We want the band gap of LiNbO2 (P6_3/mmc) to come to 1.616 eV, within 0.009 eV, by changing the biaxial strain in the (0001) plane. Calculations with WC in FLEUR show when it does. The crystal structures were relaxed beforehand with another method, PBEsol. The choice is limited to -1.5, -0.75, 0, +0.75 and +1.5 %, the only settings at which runs can be made.

A first run at 0 % gives 1.670 eV. The result lies above the target. A second run at +1.5 % shows which way to go: it gives 1.576 eV. A linear estimate from the last two runs points to about +0.86 %, so we run at +0.75 %, the closest setting, and get 1.621 eV. That is close enough to the target of 1.616 eV, and we are done after three runs.